The task is to find the biaxial strain in the (110) plane for which the mean nearest-neighbour distance of GaAs (zinc blende) equals 2.4602 Å, allowing 0.0020 Å. Runs are done with PBEsol+D3 in SIESTA. Possible settings for the runs: -1, 0, +1 and +2 % only.

At -1 % the result is 2.4358 Å. As the value is too low and stretching a crystal usually moves its atoms apart, the search moves to 0 %. This gives 2.4525 Å. Moving on in the same direction to +1 %, since the last step fell short, gives 2.4590 Å. Inside the tolerance, so search finished. Total: three runs.